It is to be determined at which pressure the mean nearest-neighbour distance of Ag2GePbO4 (P-3m1) is 2.044 Å, with a tolerance of 0.001 Å. LDA calculations in the unnamed plane-wave code are used for this. For this question, results can be obtained at 0, 2, 4 and 6 GPa only.

A first run was made at 0 GPa, giving 2.068 Å. The value obtained so far is too high. Since pressure usually brings the atoms closer together, the next run is made with 2 GPa, which gives 2.061 Å. A straight line through the last two runs reaches the target at about 6.9 GPa. The nearest available setting, 6 GPa, was run next and gave 2.044 Å. This agrees with the target of 2.044 Å within the tolerance. The search is therefore completed, after three runs.